Search among crystals of three elements for a target formation energy

Which of 16 crystals of three elements has a formation energy of -0.56 eV/atom within 0.10 eV/atom? Candidates are calculated one after the other with LDA in CP2K.

Candidates and their known mean atomic masses:

<table>
<tr><th>candidate</th><th>structure</th><th>mean atomic mass (u)</th></tr>
<tr><td>Ti2MnO4</td><td>F-43m</td><td>30.7</td></tr>
<tr><td>GeSnO2</td><td>P4mm</td><td>55.8</td></tr>
<tr><td>ScAlN2</td><td>C2/m</td><td>25.0</td></tr>
<tr><td>GaAlN2</td><td>Cm</td><td>31.2</td></tr>
<tr><td>ScNi2Sb</td><td>Heusler</td><td>71.0</td></tr>
<tr><td>GeSnS2</td><td>Pm</td><td>63.9</td></tr>
<tr><td>GaInS2</td><td>Pmn2_1</td><td>62.2</td></tr>
<tr><td>CuAg5Sn2</td><td>Pm</td><td>105.0</td></tr>
<tr><td>AlIn3S4</td><td>I-42m</td><td>62.5</td></tr>
<tr><td>HgZnTe2</td><td>P3m1</td><td>130.3</td></tr>
<tr><td>Ga2Ge2O7</td><td>C2/c</td><td>36.1</td></tr>
<tr><td>Zn3CdTe4</td><td>Pm</td><td>102.4</td></tr>
<tr><td>Ca5S4O</td><td>I4/mmm</td><td>34.5</td></tr>
<tr><td>TiIN</td><td>Pmmn</td><td>62.9</td></tr>
<tr><td>Sc4AsP3</td><td>Pm-3m</td><td>43.5</td></tr>
<tr><td>Ca3SO6</td><td>P2_1/m</td><td>24.8</td></tr>
</table>

The selection uses a trend from earlier results for crystals of three elements: where the mean atomic mass is higher, the formation energy is mostly higher.

1. Starting with Zn3CdTe4, the result is -0.39 eV/atom.
2. Since the value is above the target, ScNi2Sb is chosen next for its lower mean atomic mass of 71.0 u. It yields -0.57 eV/atom.

This is the required crystal. The search is complete after two runs.